### A target ionisation energy among films with (001) faces

The aim is an ionisation energy of 6.9 eV (within 0.1 eV) among 15 films with (001) faces. r2SCAN calculations in GPAW treat one candidate at a time. Prior to these calculations, the geometries were relaxed using PBE. Earlier calculations give the band gap of each candidate, as listed below.

```
candidate     crystal structure                     film  band gap (eV)
AgBr(001)             rock salt                    8.8 Å           1.46
SiO2(001)              P4_12_12                   12.4 Å           4.31
BiS2(001)                  C2/m                   22.0 Å           1.43
Rb5H4Cl(001)             I4/mmm                   12.4 Å           3.22
SnSe(001)             rock salt                   12.0 Å           0.71
HfCdO3(001)                C2/m                   21.2 Å           3.02
NaBr(001)             rock salt                    6.0 Å           5.11
MgS(001)                      –  10 Å, Mg at the surface           3.59
KF(001)               rock salt                    8.1 Å           5.94
CaMgS2(001)                   –  10 Å, Ca at the surface           3.10
CdSe2(001)                 Pa-3                   13.5 Å           1.00
Hg(001)                       –   8 Å, Hg at the surface           1.49
MgCdS2(001)                   –  10 Å, Cd at the surface           0.75
TiO2(001)              P4_2/mnm                    5.9 Å           3.10
CsGaS2(001)                C2/c                   16.6 Å           3.10
```

Among films with (001) faces, a larger band gap has mostly gone with a higher ionisation energy in earlier results. The choice of candidates follows this trend.

The calculation for MgS(001) comes first and returns 5.9 eV.

Since the value is too low, NaBr(001) is tried next, having a larger band gap of 5.11 eV. It yields 6.9 eV.

Since this agrees with the target of 6.9 eV, the search ends with this crystal.